The task is to find the share of Se replaced by S at which WMoSe4 (single layer) has a lattice parameter a of 3.25 Å, to within 0.01 Å, using calculations with PBE in VASP. You are limited to the settings 0, 25, 50, 75 and 100 %, and no runs can be made at values in between.

Our first run is at 25 %, and it comes out at 3.29 Å. That is above the target, but one point is not enough to know in which direction to move. A second run at 0 % gives 3.32 Å. A linear estimate from the last two runs puts the target at roughly 58 %. The nearest setting available is 50 %, which gives 3.25 Å. This meets the target of 3.25 Å within the tolerance, and the search is complete.